Among 14 crystals that contain aluminium, we want the one that reaches a formation energy of −0.46 eV/atom, within 0.10 eV/atom. We compute the formation energy with PBE in VASP, one crystal after another. Earlier calculations tell us the mean nearest-neighbour distance of all the candidates. Let us write them down.

```
candidate    structure  mean nearest-neighbour distance (Å)
ScAlN2          P4/mmm                                 2.17
Sc2Al5BN8         P3m1                                 1.87
Al3In5N8            Cm                                 1.99
VAlN            P4/nmm                                 2.04
AlAgRuW          F-43m                                 2.72
Al2SiO5           Cmcm                                 1.79
AlIn6Sb3As4        R3m                                 2.70
AlW4C3        P6_3/mmc                                 2.22
YAlGa2N4          P2/m                                 2.08
AlGaBN3           P3m1                                 1.74
AlBSbAs           P3m1                                 2.26
Al5BN6            P3m1                                 1.81
AlGaInP3          P3m1                                 2.41
Li2Al3AuO6        C2/m                                 1.90
```

Among crystals that contain aluminium, a larger mean nearest-neighbour distance mostly goes with a higher formation energy, judging by earlier results. That guides our choice here. We try AlGaBN3 first and find −0.70 eV/atom. Since we're below the target, we try Al5BN6, with its larger mean nearest-neighbour distance of 1.81 Å. It gives −1.21 eV/atom. Here Al5BN6 pulls us away from the target, contrary to what mean nearest-neighbour distance suggests. So mean nearest-neighbour distance is not all that matters, and we continue. Since we're below the target, we try YAlGa2N4, with its larger mean nearest-neighbour distance of 2.08 Å. It gives −0.57 eV/atom. A straight line through the last two results puts the target at a mean nearest-neighbour distance of about 2.13 Å. Of the crystals left, ScAlN2 comes nearest, at 2.17 Å, and gives −1.39 eV/atom. The result for ScAlN2 moves away from the target, against the rule of thumb, so mean nearest-neighbour distance is not all that matters. We keep searching. Since we're below the target, we try AlGaInP3, with its larger mean nearest-neighbour distance of 2.41 Å. It gives −0.39 eV/atom. That matches what we want, so this crystal is our answer.